Calculations with vdW-DF-cx, performed in SIESTA, are used to locate the strain along [1-100] under uniaxial stress at which BiSbS3 (R3m) has a band gap of 0.147 eV, within 0.006 eV. Within this study, a crystal can be computed at -3, -1.5, 0, +1.5 and +3 % only.

Starting at 0 % gives a value of 0.250 eV. This is too high, and a single run does not show which way to go, so a second run is made at −1.5 %. It gives 0.268 eV.

The step took the value further from the target, so +3 %, on the opposite side, is tried next. It returns 0.148 eV. That is close enough to the target of 0.147 eV, so the search stops after three runs.